### Determination of the share of Se replaced by S that gives Sn2Pb3Te3Se2 (Imm2) a prescribed lattice parameter b

This entry determines the share of Se replaced by S at which Sn2Pb3Te3Se2 (Imm2) attains a lattice parameter b of 22.1008 Å, within a tolerance of 0.0100 Å. The calculations use PBEsol and were run in VASP 6.6.1. It should be understood that results can be obtained solely at 0, 25, 50, 75 and 100 %.

Starting at 100 %, one obtains 21.8526 Å.

The search began at a setting at the edge of the range, where the value proved too low. This leaves settings on a single side, of which 75 % comes next. Its result is 21.9245 Å.

On a linear estimate from the preceding two runs, the target should be met near 14 %. The next run is at 25 %, the nearest setting available, and gives 22.0418 Å.

Although the change moved toward the target, it fell short, so the search proceeds further, to 0 %. The result there is 22.1062 Å.

It agrees with the target of 22.1008 Å within the tolerance, which concludes the search.

Exactly 22.1008 Å would, on interpolation between the runs, correspond to a setting of about 2.1 %.